Which of 12 crystals that contain indium has a shear modulus of 64.38 GPa, within 2.00 GPa? We calculate the shear modulus one candidate at a time with SevenNet-l3i5 in SevenNet. Earlier calculations give the mean nearest-neighbour distance of each candidate:

```
candidate           mean nearest-neighbour distance (Å)
AlGa4InN6 (Cm)                                   1.9535
ScInO3 (R32)                                     2.1190
InN (NiAs type)                                  2.3874
AlInAg2O4 (P-1)                                  2.0270
GaIn3N4 (P-43m)                                  2.0675
AlGaIn2O6 (P-6m2)                                1.9839
Al4In4Sb3AsP4 (Cm)                               2.5033
Y3Sc2InN6 (Cm)                                   2.3152
AlGa2In2P5 (Cm)                                  2.4168
In2AsN (P-4m2)                                   2.3391
ScGa2InO6 (P-3m1)                                2.0013
AlInAsP (P3m1)                                   2.4672
```

Earlier results for crystals that contain indium show that those with a larger mean nearest-neighbour distance mostly have a lower shear modulus. This guides the choice of candidates. Starting with AlGa2In2P5, we obtain 37.42 GPa. Since the value is below the target, we turn to ScInO3, with a smaller mean nearest-neighbour distance of 2.1190 Å. It returns 64.44 GPa. This is within the tolerance, so this crystal is the one sought.